## Finding a crystal with the right effective hole mass among crystals of space group Imm2

Using GLLB-SC in GPAW, we calculate the effective hole mass of one candidate at a time, looking among 14 crystals of space group Imm2 for one that gives 1.432 mₑ within 0.050 mₑ. The structures used here were relaxed beforehand with PBEsol, another method. Earlier calculations give the band gap for every candidate, as shown in the following table.

| candidate | band gap (eV) |
|---|---|
| Zn2BeSeS2 | 4.264 |
| Al2InAs3 | 2.099 |
| CaHfAl2O6 | 7.159 |
| AlIn2AsP2 | 2.062 |
| Zn2HgSeS2 | 1.421 |
| Ga3SbAsP | 0.744 |
| YScGaN3 | 2.629 |
| Cd3Se2S | 1.666 |
| Al2InP3 | 2.682 |
| ZnCdHgTe3 | 0.779 |
| HfSi2GeO8 | 5.104 |
| Ga5SbAs4 | 0.350 |
| Al2InSb3 | 1.683 |
| Si7Sn3 | 0.604 |

Among crystals of space group Imm2, earlier results show that the effective hole mass is mostly larger when the band gap is larger. This guides our choice of candidate.

1. To begin, we take AlIn2AsP2, which gives 0.236 mₑ.
2. Too low. The next candidate should have a larger band gap, so we take CaHfAl2O6, at 7.159 eV, and get 1.401 mₑ.

This is within the tolerance of the target, so this crystal is the one we were looking for.